PBE calculations in Quantum ESPRESSO 7.5, one candidate at a time, are used to find which of 9 crystals of space group Cmc2_1 reaches a minimum direct gap of 2.194 eV within 0.070 eV.

Previously calculated volumes per atom of the candidates are given below.

| candidate | volume per atom (Å³) |
|---|---|
| Si2As2O | 21.0 |
| Sc2ZrHfO7 | 13.3 |
| Ti3N2O3 | 11.7 |
| Ti2N2O | 16.7 |
| Si2N2O | 12.2 |
| Si2P2O | 19.0 |
| SiSb2O5 | 14.1 |
| Al2InN3 | 12.2 |
| ZrGeTe4 | 32.0 |

The choice is guided by earlier results for crystals of space group Cmc2_1: those with a larger volume per atom mostly have a smaller minimum direct gap.

We start with Si2As2O, whose minimum direct gap comes out as 1.427 eV. The result falls short of the target. Next is Si2P2O, with a smaller volume per atom of 19.0 Å³, which yields 1.723 eV. Linear estimation suggests a volume per atom of about 15.8 Å³. Among those left, Ti2N2O (16.7 Å³) is closest, with a result of 2.167 eV. This is the crystal sought, found after three runs.